### Exercise: screening crystals that contain aluminium for a target mean nearest-neighbour distance

Problem: which of 9 crystals that contain aluminium has a mean nearest-neighbour distance of 2.76 Å, within 0.03 Å? We calculate the mean nearest-neighbour distance one candidate at a time, with PBEsol in VASP 6.6.1.

For all candidates, the mean atomic mass is known in advance. The values are as follows.

```
candidate,structure,mean atomic mass (u)
Al5Ga3N8,P3m1,28.5
AlNiCuMo,Pmmm,61.3
Al3SbP2,Imm2,44.1
TiTaAlW,F-43m,109.9
AlGa7Ag4,Amm2,78.9
Al2GaInN4,P2/m,36.8
GaAlN2,R3m,31.2
Al2GaB2N5,Cm,21.5
Ti4Al3Cu,I4/mmm,42.0
```

Earlier results for crystals that contain aluminium show a trend. Those with a higher mean atomic mass mostly have a larger mean nearest-neighbour distance. We use this to guide the choice. We start with Al5Ga3N8. The calculation gives 1.91 Å. We are below the target. We therefore move to a higher mean atomic mass. The candidate TiTaAlW has 109.9 u and gives 2.75 Å. The tolerance is met. We have found the crystal after two runs.